I looked for a crystal with a volume per atom of 13.882 Å³, within 0.500 Å³, among 13 crystals of space group Pmn2_1, working through them one at a time with LDA in SIESTA 5.4.2.

For every candidate the mean atomic mass was already available, as the table below shows.

| candidate | mean atomic mass (u) |
|---|---|
| SnSiO4 | 35.13 |
| MgHg2S3 | 86.94 |
| MgPb2S3 | 89.15 |
| PdPtSiGe | 100.55 |
| Pb2SeS | 131.36 |
| Pd2SiGe | 78.39 |
| PtIrSi2 | 110.87 |
| CoIrSi2 | 76.83 |
| TaNbO5 | 50.55 |
| TiCoSiGe | 51.88 |
| WMoSe4 | 99.28 |
| GeSnSe2 | 87.32 |
| Sn2AsF | 82.83 |

In earlier results for crystals of space group Pmn2_1, the ones with a higher mean atomic mass mostly have a larger volume per atom too, so I picked candidates with that in mind. The search began with GeSnSe2, at 24.021 Å³. Being too high, the result pointed to a crystal with a lower mean atomic mass. That was SnSiO4, at 35.13 u, with a result of 9.848 Å³. On a straight line through the previous two points the target falls at a mean atomic mass of about 49.98 u. Taking the nearest candidate left, TaNbO5 (50.55 u), gave 13.527 Å³. That makes this crystal the one being looked for, and the search stops here.